We ask at which pressure the volume per atom of GeC (P6_3/mmc) reaches 14.7 Å³, within 0.1 Å³, and answer with LDA calculations in GPAW. Runs are available at 0, 0.5, 1, 1.5 and 2 GPa and at no other setting.

The search begins at 0 GPa, which gives 15.5 Å³. It is known that pressure lowers the volume per atom. As the present result is too high, the search continues with 1 GPa and finds 15.1 Å³.

From the last two runs, a linear estimate puts the target at about 2.00 GPa. The run at 2 GPa, the nearest available setting, returns 14.7 Å³. The result lies within the tolerance, which ends the search after three runs.